The task is to locate the biaxial strain in the (001) plane for which the mean nearest-neighbour distance of AlAs (zinc blende) equals 2.4734 Å, with a tolerance of 0.0010 Å. All runs use PBEsol in GPAW. Because the runs were restricted to -1.5, -0.75, 0, +0.75 and +1.5 %, intermediate settings are not considered here.

The first run, at 0 %, gives 2.4616 Å. As the result is too low and stretching a crystal usually moves its atoms apart, the search moves to +1.5 %. That run gives 2.4738 Å. Since the target of 2.4734 Å is met within the tolerance, the search stops here.